# Selecting from crystals that contain gallium by mean nearest-neighbour distance

Which of 9 crystals that contain gallium has a mean nearest-neighbour distance of 2.707 Å? A deviation of up to 0.020 Å is accepted. The mean nearest-neighbour distance is computed with PBE in VASP, for one crystal after another. The search uses the known mean atomic mass of each candidate, given below.

```
candidate    structure  mean atomic mass (u)
Ga4In4Sb7As         Pm                104.09
GaCoW2         Heusler                124.08
Al3Ga2InSb6         C2                 88.81
LiGa2Rh        Heusler                 62.32
AlGa4In3O12         R3                 42.12
Ti4GaBiC2        P-6m2                 61.77
Y2GaN3            P3m1                 48.26
Ga4SbAsP2         Pmm2                 67.19
Sc2GaN3           C2/m                 33.61
```

In earlier results for crystals that contain gallium, the mean atomic mass and the mean nearest-neighbour distance mostly rise together. Candidates with a higher mean atomic mass are therefore expected to have a larger mean nearest-neighbour distance. This guides the choice. The first candidate is Ti4GaBiC2. Its mean nearest-neighbour distance comes out as 2.343 Å. The result lies below the target. The search moves to a higher mean atomic mass. The next candidate is Ga4In4Sb7As, with 104.09 u. It yields 2.721 Å. The sought crystal has been found. No further candidates are checked.